**Finding the pressure that gives TiTaRu2 (Heusler) a chosen Fermi velocity**

Suppose we need the Fermi velocity of TiTaRu2 (Heusler) to be 3.40 ×10⁵ m/s, within 0.01 ×10⁵ m/s. We find the pressure that achieves this by calculating with revPBE in SIESTA 5.4.2 at one setting after another. The calculations can only be run at the following settings: 0, 3, 6 and 12 GPa.

At 0 GPa, the starting point, the calculation yields 3.34 ×10⁵ m/s.
We started at the edge of the range of settings. That result was too low, which left only the settings on one side as candidates. Of these, 3 GPa came next, with a result of 3.40 ×10⁵ m/s.
This result meets the target within the tolerance, so we stopped the search at this point.